Using GFN1-xTB in tblite 0.8.0, I searched for the biaxial strain in the (110) plane at which the calculated volume per atom of C (diamond) equals 5.759 Å³ to within 0.010 Å³. Calculations can be carried out only at the following settings: 0, +1, +2 and +3 %.

I began at 0 % and obtained 5.566 Å³. It is known that stretching a crystal usually gives it more volume. As my value so far was too low, I moved to +2 %, where the calculation gave 5.763 Å³.

With this value inside the tolerance, I stopped the search after two runs in total. From the runs performed, I estimate that exactly 5.759 Å³ corresponds to about +1.96 %.